**Share of Os replaced by Ru as a control on the bulk modulus of Al2Os (I4/mmm)**

We search for the share of Os replaced by Ru that brings the bulk modulus of Al2Os (I4/mmm) to 185.7 GPa within 1.0 GPa, using PET-OMAD-S in UPET. Runs are available at 0, 25, 50, 75 and 100 % and at no other setting.

A first calculation at 50 % gives 175.2 GPa. Too low so far. Lacking a direction from a single run, we calculate at 75 % and obtain 171.4 GPa. The last change takes the value away from the target, so we calculate at 25 %, on the other side, and get 180.8 GPa. The last step goes the right way but not far enough, so we continue to 0 %. It gives 185.9 GPa. The result lies within the tolerance, which ends the search after four runs.